Among 9 crystals of space group P2_13, we seek one with a volume per atom of 14.1 Å³ within 0.2 Å³. The calculations use PET-OMAD-S as implemented in UPET, one candidate at a time.

The mean atomic mass is already known for every candidate, as listed below.

```
candidate	mean atomic mass (u)
TiSO	32.0
NiAsS	55.2
CoGe	65.8
IrAsSe	115.4
SnSO	55.6
OsSi	109.2
ZrSO	46.4
FeSi	42.0
PtBiSe	161.0
```

The choice of candidates follows a trend in earlier results for crystals of space group P2_13. There, a higher mean atomic mass mostly comes with a larger volume per atom. We start with CoGe, which gives 11.9 Å³. This falls short of the target. The next candidate has a higher mean atomic mass. We choose OsSi, with 109.2 u, which yields 13.3 Å³. The result is too low. We therefore pick a crystal with a higher mean atomic mass: IrAsSe, at 115.4 u. It gives 17.5 Å³. A total of three runs did not yield the wanted crystal. The search rule, together with these results, points to a mean atomic mass between 109.2 u and 115.4 u. None of the untried candidates has a mean atomic mass within these bounds. The result closest to the target was that of OsSi, at 13.3 Å³.